### Finding a wanted surface energy among films that contain magnesium

Which of 15 films that contain magnesium reaches a surface energy of 0.234 J/m², within 0.050 J/m²? PET-OMAD-S calculations in UPET test one candidate at a time. Earlier calculations already provide the mean nearest-neighbour distances of the candidates, shown here:

```
candidate             crystal structure    film  mean nearest-neighbour distance (Å)
MgCuSn(110)                half-Heusler   8.7 Å                                2.608
MgO(11-20)                     wurtzite   8.3 Å                                1.939
Mg2Hg2SeS3(11-20)                   R3m  10.5 Å                                2.449
Mg2CdHgTe4(11-20)                  P3m1  11.4 Å                                2.759
MgAg(10-10)                        R-3m   6.1 Å                                2.783
Mg4TeSe3(11-20)                     R3m  10.8 Å                                2.555
MgHfN2(110)                       I-42d   8.6 Å                                2.018
MgBe2As2(11-20)                   P-3m1  11.3 Å                                2.337
NaMgAs(001)                      P4/nmm  14.2 Å                                2.824
MgZnO2(100)                      Pmn2_1   5.0 Å                                1.901
MgCdTe2(11-20)                      R3m  11.4 Å                                2.759
Mg4CdAg5(110)                    P4/mmm   4.8 Å                                2.800
Mg2Zn3SnSe3S3(10-10)               P31m   6.0 Å                                2.382
MgSc2GeO6(010)                   P2_1/c   5.3 Å                                1.893
SrMg2As2(10-11)                   P-3m1   6.8 Å                                2.718
```

For films that contain magnesium, earlier results suggest that the surface energy is mostly lower where the mean nearest-neighbour distance is larger, so the choice follows the mean nearest-neighbour distance.

1. The search starts with Mg4TeSe3(11-20), which gives 0.410 J/m².
2. This is too high. The next candidate should have a larger mean nearest-neighbour distance. SrMg2As2(10-11), at 2.718 Å, gives 0.507 J/m².
3. The result for SrMg2As2(10-11) moved away from the target, against the rule of thumb, so mean nearest-neighbour distance is not all that counts. The search goes on. To come down, the next choice is NaMgAs(001), whose mean nearest-neighbour distance of 2.824 Å is larger. It gives 0.256 J/m².

With this result the search has found its crystal, after three runs.